Search among crystals that contain lead for a given linear thermal expansion coefficient at 300 K

Target: a linear thermal expansion coefficient at 300 K of 19.9 ×10⁻⁶/K, within 0.9 ×10⁻⁶/K, among 17 crystals that contain lead. Calculations run one candidate at a time, with PET-OMAD-S in UPET 0.3.1.

The candidates, with Debye temperature as known from earlier calculations:

```
candidate,elastic Debye temperature (K)
Pd3Pb (Cu3Au type),257.3
CaPbS2 (P4/mmm),277.0
CdPb2S3 (P-3m1),207.6
Ge3PbO8 (Immm),495.2
Si2SnPbO8 (Cmmm),599.2
Pb3Te2S (P-3m1),162.7
CaPb3Te4 (Pm-3m),175.0
SrPb3Se4 (Pm-3m),190.8
MgPbTeSe (R3m),212.9
YPb3 (Cu3Au type),101.2
Ge2SnPb (P-4m2),174.7
Na2CdPb (F-43m),150.4
SrPbF4 (P4/mmm),263.5
SiPb2 (fluorite),88.5
Ta2PbO6 (P-31m),303.5
SnPbSe2 (R-3m),191.9
SnPb (P4/mmm),108.6
```

Guide for the choice: in earlier results for crystals that contain lead, Debye temperature and linear thermal expansion coefficient at 300 K mostly move in opposite directions, a higher Debye temperature with a smaller linear thermal expansion coefficient at 300 K.

1. First candidate: Ta2PbO6, with a linear thermal expansion coefficient at 300 K of 7.5 ×10⁻⁶/K.
2. Since the value is too low, SnPb is tried next for its lower Debye temperature of 108.6 K. It gives 27.6 ×10⁻⁶/K.
3. A linear estimate from the last two results points to a Debye temperature near 183.3 K. The closest remaining candidate is SrPb3Se4, at 190.8 K, which gives 21.0 ×10⁻⁶/K.
4. Following a straight line through the last two results, a Debye temperature of about 204.5 K should fit. CdPb2S3, with 207.6 K, is the nearest remaining and gives 19.7 ×10⁻⁶/K.

This is the crystal sought, and the search ends.